Finding the biaxial strain in the (10-10) plane that gives Cu3TeS3Cl (R3m) its wanted volume per atom

Which biaxial strain in the (10-10) plane gives Cu3TeS3Cl (R3m) a volume per atom of 20.45 Å³, within 0.01 Å³, is the question here, and calculations with CHGNet 0.3.0 in the chgnet package settle it. Only the settings -2.4, -1.6, -0.8 and 0 % enter the calculations, so the answer must come from among them.

At 0 %, the first calculation yields 20.49 Å³.

The value so far is too high. Since stretching a crystal usually gives it more volume, the search moves to −1.6 %, which gives 20.35 Å³.

A straight line through the last two runs reaches the target at about −0.46 %. The nearest available setting is −0.8 %, and it gives 20.45 Å³.

With this result inside the tolerance, the search concludes.